This section describes a search among 10 crystals of three elements for one whose band gap equals 7.465 eV, within 0.200 eV. Each candidate is calculated individually with PBE0 in VASP. All calculations were performed on structures that had been relaxed beforehand with PBE. The known values of mean atomic mass for the candidates are given below.

```
candidate,structure,mean atomic mass (u)
GaAlN2,P3m1,31
Li8ZrO6,R-3,16
CsPbI3,P4/mbm,144
Cu2PbO2,C2/c,73
HfSiO4,F-43m,45
Zn2TeSe,P3m1,84
Al5AgS8,F-43m,36
MnCd4S5,P3m1,66
Al2Ga3P5,I-4m2,42
TaNbO5,Pm,51
```

The selection of candidates is guided by earlier results for crystals of three elements, in which a higher mean atomic mass mostly goes with a smaller band gap.

1. The first calculation is carried out for Zn2TeSe and yields a band gap of 2.068 eV.
2. This is too low, so a crystal with a lower mean atomic mass is chosen next: Li8ZrO6, with a mean atomic mass of 16 u. It gives 7.353 eV.

With this result the search is complete after two runs. The crystal matches 7.465 eV within the tolerance.